## Finding the strain along [001] under uniaxial stress at which TiO2 (I4_1/amd) reaches a target band gap

For TiO2 (I4_1/amd), the strain along [001] under uniaxial stress is sought at which the band gap comes to 3.53 eV, with a tolerance of 0.01 eV. Each run is a G0W0@PBE calculation in VASP. The crystal structures used in these calculations had previously been relaxed with LDA. Calculations are available only at -2, -1, 0, +1 and +2 %.

At 0 %, the starting point, the value is 3.64 eV. This is too high, and a single run does not show which direction lowers it, so a second run is made at +1 %. It gives 3.71 eV. A straight line through the last two runs reaches the target at about -1.6 %. The nearest available setting is -2 %, which gives 3.53 eV. The result is close enough to 3.53 eV to lie within the tolerance, so the search stops here.

Every run mentioned above appears in the following table, ordered as the runs were carried out.

```
strain (%)  band gap (eV)
0                    3.64
1                    3.71
-2                   3.53
```